For AlIn6As7 (Cm), the strain along [100] under uniaxial stress required to bring the uniaxial stress to -0.586 GPa, within 0.060 GPa, was established by a series of MACE-MPA-0 calculations with MACE. Runs can be performed only at the settings -1.6, -0.8, +0.8 and +1.6 %, and no intermediate values are accessible.

At -0.8 %, a value of -0.284 GPa was obtained.
The value obtained so far was too high. Since more stretching needs more tensile stress, the search moved to -1.6 %, which gave -0.550 GPa.
This result agrees with the target within the tolerance, so that no further runs were required.